Searching among crystals that contain strontium for a wanted bulk modulus

Which of 11 crystals that contain strontium has a bulk modulus of 38 GPa, within 6 GPa? We calculate the bulk modulus one candidate at a time with PBEsol in VASP 6.6.1.

Earlier calculations give the following values of formation energy for the candidates:

```
candidate         structure  formation energy (eV/atom)
SrFeO3     cubic perovskite                     −2.1130
Sr2HfTiO6              Amm2                     −3.3662
SrMg2InSn              I4mm                     −0.4181
SrCa3S4               Pm-3m                     −2.1784
Sr2Si                  Pnma                     −0.3927
SrCrO2               P4/mmm                     −2.1759
SrSn2PbO6            P4/mmm                     −1.8816
SrAl2                P6/mmm                     −0.2016
Sr2InPO6              Fm-3m                     −2.4115
SrCaNb2O6             Fm-3m                     −2.9185
Sr2TiO4              I4/mmm                     −3.1838
```

The choice is guided by earlier results for crystals that contain strontium, where a higher formation energy mostly went along with a lower bulk modulus.

1. Candidate one: SrCaNb2O6. Result: 191 GPa.
2. The value is above the target. A higher formation energy is therefore sought, and SrAl2 (−0.2016 eV/atom) is calculated next, giving 35 GPa.

The value is within the tolerance, so the search ends with this crystal after two runs.